The question is which of 11 single layers comes within 0.1 eV of an electron affinity of 3.4 eV. Calculations with PBE in GPAW check one candidate at a time. A prior relaxation with rev-vdW-DF2 supplies the structures used here.

The band gap of each candidate is known from earlier calculations and appears below.

```
candidate  band gap (eV)
CoCl2               0.31
MoO3                1.63
ZrSn2Se6            0.20
MoSe2               1.49
Ge2NCl              0.99
MnSnCl6             1.16
SnSb2Te4            0.65
GaTe                1.51
BP                  0.94
BN                  4.59
MoS2                1.73
```

Earlier results for single layers show a trend: as the band gap grows, the electron affinity mostly falls. This trend steers the choice of the next candidate.

We start with MoO3. Its electron affinity comes out as 6.8 eV. Since the value is too high, we choose BN, whose band gap is larger at 4.59 eV. Its result is 1.2 eV. That is too low, so the next candidate has a smaller band gap: MoS2, at 1.73 eV. It gives 4.2 eV. The search ends without a match. The results so far and the search rule place the wanted crystal at a band gap between 1.73 eV and 4.59 eV, but no untried candidate falls in that range. The closest result is that of MoS2, at 4.2 eV.